# Adjusting biaxial strain in the (001) plane to set the volume per atom of Cu2ZnSnS4 (I-4)

Objective: find the biaxial strain in the (001) plane at which the volume per atom of Cu2ZnSnS4 (I-4) reaches 19.326 Å³ within 0.020 Å³. Each run is an LDA calculation in VASP. Runs are available only at the following settings: 0, +1.2, +2.4 and +3.6 %.

At 0 %, the calculated value is 18.907 Å³. The current result is too low. It is known that stretching a crystal usually gives it more volume. Accordingly, +1.2 % is chosen next. Result: 19.059 Å³. Assuming a linear dependence between the last two runs gives +3.3 %. The closest setting available, +3.6 %, yields 19.331 Å³. This value lies within the tolerance around the target of 19.326 Å³, so the search stops here.